We're looking among 9 crystals of space group P3m1 for one with a Debye temperature of 370.6 K, give or take 20.0 K. Each candidate is calculated with PET-OMat-S in UPET 0.3.1, one after the other.

The table below lists the volume per atom for every candidate, taken from earlier calculations.

| candidate | volume per atom (Å³) |
|---|---|
| Cd2HgSe2S | 28.90 |
| In2Ni2Bi | 19.92 |
| ScAgS2 | 21.14 |
| Si3Sn2C | 21.28 |
| InSiCN | 12.87 |
| CrW2MoN4 | 9.82 |
| AlCoCu2 | 12.25 |
| AlGaBP3 | 17.73 |
| NbCrMo2C2 | 12.34 |

Earlier results for crystals of space group P3m1 show that those with a larger volume per atom mostly have a lower Debye temperature. That gives us a way to choose the next candidate. The first candidate is CrW2MoN4, which gives 595.0 K. The result is above the target, so we pick a crystal with a larger volume per atom, namely AlGaBP3 at 17.73 Å³, and get 543.0 K. The value is above the target, so we move to Si3Sn2C, with its larger volume per atom of 21.28 Å³. It gives 366.1 K. That is within the tolerance, so this crystal is the one we were looking for, found after three runs.